We look for the strain along [110] under uniaxial stress that brings the transverse strain of ZnTe (zinc blende) to 0.377 %, within 0.070 %, using PBEsol calculations in Quantum ESPRESSO 7.5. The accessible settings are limited to -2.4, -1.2, +1.2 and +2.4 %.

A first run at −2.4 % yields 0.684 %. −1.2 % is chosen next, because the value is too high and a crystal that is stretched in one direction usually shrinks across it. It gives 0.343 %. This meets the target: −1.2 % gives 0.343 %, after two runs. Exactly 0.377 % would lie at about −1.32 %, by interpolation between runs.